**Finding the biaxial strain in the (100) plane that gives LaTaSiGeO8 (I-4m2) a target strain normal to the plane**

At which biaxial strain in the (100) plane does the strain normal to the plane of LaTaSiGeO8 (I-4m2) come to 0.72 %, within 0.09 %? To answer this, PBE calculations are run in CP2K 2026.2 at several settings. Runs are available only at the following settings: -1.5, -0.75, +0.75 and +1.5 %.

The starting point is -1.5 %, and the result there is 0.88 %. So far the value is too high. It is known that a crystal that is stretched in a plane usually gets thinner across it, and this points to +0.75 % as the next setting. The run there returns -0.41 %.

The target falls between the results for -1.5 % and +0.75 %, so a setting between them is chosen next: -0.75 %, which gives 0.44 %. Since -1.5 % and -0.75 % are neighbours among the available settings and their results bracket 0.72 % without either being within the tolerance, no setting satisfies the search. The best available is -1.5 %, at 0.88 %. Linear interpolation gives about -1.23 % for the target.